Determination of the strain along [11-20] under uniaxial stress yielding a specified density for TaMoN2 (P-6)

Calculations with PET-OMat-S in UPET 0.3.1 were used to find the strain along [11-20] under uniaxial stress at which TaMoN2 (P-6) attains a density of 11.22 g/cm³, within 0.01 g/cm³. Calculations can be performed only at the following settings: 0, +1, +2 and +3 %.

The first run, at 0 %, gave 11.33 g/cm³. The result up to this point was too high. This, together with the fact that stretching a crystal usually lowers its density, led to +1 % being calculated next, and 11.29 g/cm³ was obtained. A linear estimate from the last two runs places the target near +2.7 %. The run was made at +3 %, the closest setting available, and gave 11.22 g/cm³. The target is thus reached at +3 %, with 11.22 g/cm³.